Searching among crystals that contain indium for a chosen band gap

Calculations with optB88-vdW in SIESTA, made one candidate at a time, are used to find which of 16 crystals that contain indium reaches a band gap of 0.289 eV, within 0.060 eV. The crystal structures had already been relaxed with PBE before these calculations were made.

The candidates and their known values of mean atomic mass are these:

\begin{tabular}{lr}
\hline
candidate & mean atomic mass (u) \\
\hline
In5Sn (R32) & 115 \\
In2SbAs (P-4m2) & 107 \\
InGaZnO4 (R3m) & 45 \\
AlGa2In3P6 (Pm) & 58 \\
GaIn3Sb4 (R3m) & 113 \\
Al3InO6 (R3) & 29 \\
AlIn4N5 (R-3m) & 56 \\
AlGaInAs3 (Imm2) & 73 \\
In2CdGeO6 (P-6m2) & 51 \\
ScAl2InCd2O8 (Pm) & 40 \\
InAg3 (C2/m) & 110 \\
Lu2In3N5 (Immm) & 76 \\
ScGa2InN4 (R3m) & 44 \\
ScIn5N6 (Pmm2) & 59 \\
In5BN6 (Pmm2) & 56 \\
Sc4InN5 (C2/m) & 36 \\
\hline
\end{tabular}

For crystals that contain indium, past results indicate that the mean atomic mass and the band gap tend to move in opposite directions. A higher mean atomic mass therefore points to a smaller band gap, which informs the next choice.

First up is InGaZnO4: its band gap comes out at 1.163 eV.

Since the value is above the target, a crystal with a higher mean atomic mass comes next. AlGaInAs3, whose mean atomic mass is 73 u, yields 0.298 eV.

This is the crystal being sought, so the search ends here.